This brief seeks the biaxial strain in the (001) plane that brings the effective hole mass of LiNbO3 (C2/m) to 1.56 mₑ within 0.01 mₑ, using PBE in SIESTA 5.4.2. All structures were relaxed with PBEsol before these calculations. No settings other than -0.5, 0, +0.5 and +1 % are available for calculation.

Starting at 0 % gives 1.49 mₑ. As the value is too low and the direction is not yet known, the next run is at +1 %. It yields 1.58 mₑ. With the target bracketed by 0 % and +1 %, the next run is at +0.5 %, which gives 1.52 mₑ. Between +0.5 % and +1 % the result crosses 1.56 mₑ, but no available setting gets close enough. The nearer of the two is +1 % (1.58 mₑ). A straight-line estimate places the target at about +0.83 %.